Looking for a target minimum direct gap among crystals with the spinel structure

So we have 13 crystals with the spinel structure to pick from. Target minimum direct gap: 1.272 eV, tolerance 0.080 eV. Calculations are LDA in CP2K, one crystal at a time. First, the volume per atom of each candidate. These come from earlier calculations.

| candidate | volume per atom (Å³) |
|---|---|
| La2MgS4 | 27.2 |
| Mg2SnO4 | 11.0 |
| In2CdS4 | 22.4 |
| La2CdS4 | 27.6 |
| ZnAl2O4 | 9.2 |
| CaIn2O4 | 14.0 |
| ZnAl2S4 | 17.3 |
| Sc2CdS4 | 21.2 |
| MgSc2S4 | 20.7 |
| ZnAl2Se4 | 20.6 |
| CdAl2O4 | 10.3 |
| In2CdO4 | 13.7 |
| Ga2CdO4 | 11.3 |

Earlier results for crystals with the spinel structure show a pattern. Those with a larger volume per atom mostly have a smaller minimum direct gap. We use that to pick the next candidate.

1. The first run is ZnAl2Se4, and it gives 1.609 eV.
2. The value is too high, so we move to a larger volume per atom. We take In2CdS4 (22.4 Å³) and get 1.174 eV.
3. From the last two points, a straight line gives a volume per atom of roughly 22.0 Å³. Sc2CdS4 is closest among the rest, at 21.2 Å³. We get 0.662 eV.
4. The result for Sc2CdS4 moved away from the target. That goes against the rule of thumb. So the volume per atom isn't all that counts. We keep going. To raise the result, we chose MgSc2S4, whose volume per atom is smaller (20.7 Å³). This gives 1.288 eV.

Good. This is the crystal we wanted.